Goal: among 12 crystals that contain zinc, find one whose density is 9.559 g/cm³ within 0.300 g/cm³. Calculations use PBE in VASP, one crystal at a time. The mean atomic mass of each candidate is already known:

| candidate | structure | mean atomic mass (u) |
|---|---|---|
| CaZn3O4 | Cm | 38 |
| ZnInPt6 | P4/mmm | 169 |
| Mg4ZnSe5 | I4/m | 56 |
| BaCa7Zn4S12 | Pm | 44 |
| Ca3Zn6Bi2As3P | P31m | 79 |
| ZrTaZnPt | P4mm | 133 |
| Zn2Be2TeSe3 | Pmm2 | 64 |
| Zn4Se3S | Cm | 66 |
| Zn3Cd2HgS6 | P1 | 68 |
| Zn2Cd4Se3S3 | P-3m1 | 76 |
| Zn2CdSnO4 | Amm2 | 53 |
| KZnSb | P-6m2 | 75 |

Earlier results for crystals that contain zinc show that a higher mean atomic mass mostly goes with a higher density. This guides the choice. We start with BaCa7Zn4S12, which gives 3.302 g/cm³. This is too low, so we pick a crystal with a higher mean atomic mass: Ca3Zn6Bi2As3P, at 79 u. It gives 5.646 g/cm³. From the last two results, a straight line gives about 137 u for the mean atomic mass. We take ZrTaZnPt (133 u) and get 12.530 g/cm³. Summary: no hit. Expected mean atomic mass: between 79 u and 133 u, based on the results and the search rule. Untried candidates in that range: none. Closest result: ZrTaZnPt, with 12.530 g/cm³.